Which of 11 crystals that contain iodine has an elastic constant C13 of 83.2 GPa, within 4.0 GPa? To find out, we calculate the elastic constant C13 for one candidate after another with SevenNet-l3i5 in SevenNet.

The table below collects the formation energy for every candidate, taken from earlier calculations.

<table>
<tr><th>candidate</th><th>structure</th><th>formation energy (eV/atom)</th></tr>
<tr><td>Mg2PI</td><td>R3m</td><td>-0.7148</td></tr>
<tr><td>GaCu2IN2</td><td>I-4m2</td><td>0.3271</td></tr>
<tr><td>RbAgI2</td><td>P-3m1</td><td>-0.9018</td></tr>
<tr><td>K2Na2I2O</td><td>I4/mmm</td><td>-1.3314</td></tr>
<tr><td>CsPbIF2</td><td>P4/mmm</td><td>-1.9682</td></tr>
<tr><td>LiCuI2</td><td>P4/mmm</td><td>-0.6415</td></tr>
<tr><td>ScCu2IN2</td><td>I-4m2</td><td>-0.2504</td></tr>
<tr><td>Cs2RbI3</td><td>I4/mmm</td><td>-1.6371</td></tr>
<tr><td>Cs2HfI3Br3</td><td>R3m</td><td>-1.5910</td></tr>
<tr><td>Cs2TiI3Br3</td><td>R3m</td><td>-1.4498</td></tr>
<tr><td>Au2C3I</td><td>R-3m</td><td>1.7002</td></tr>
</table>

Among crystals that contain iodine, a higher formation energy has mostly gone together with a higher elastic constant C13 in earlier results. We use this to choose the next candidate.

1. For LiCuI2, the first candidate, the calculation yields 28.7 GPa.
2. Below target. The next choice is GaCu2IN2, with a higher formation energy of 0.3271 eV/atom. Its result is 83.1 GPa.

Since the result agrees with the target value, 83.2 GPa, within the tolerance, this is the crystal we wanted.